# Selection among crystals of space group Immm that contain nitrogen by density

To find a crystal with a density of 14.9 g/cm³ (tolerance 0.2 g/cm³) among 13 crystals of space group Immm that contain nitrogen, we calculated candidates individually with PBE in VASP.

Each candidate's mean atomic mass, known in advance, appears in the table below.

| candidate | mean atomic mass (u) |
|---|---|
| RbGeN | 57.37 |
| AgPtC2N2 | 59.16 |
| GaAuC2N2 | 53.12 |
| Si2N | 23.39 |
| TaN | 97.48 |
| Zn2SnN2 | 55.50 |
| Mg3Sn2N2 | 48.34 |
| La3N2 | 88.95 |
| Ca2ZrN2 | 39.88 |
| Si4N | 25.27 |
| Mg2GeN | 33.81 |
| CaSi2N2 | 24.85 |
| ScGa2N3 | 37.74 |

Earlier results for crystals of space group Immm that contain nitrogen show that those with a higher mean atomic mass mostly have a higher density, and this trend guided the choice of candidates.

Starting with La3N2, we obtain a density of 6.6 g/cm³. With the value below the target, we turned to TaN, whose mean atomic mass is higher at 97.48 u, giving 15.0 g/cm³. No other candidates were needed, because this crystal meets the target of 14.9 g/cm³ within the tolerance.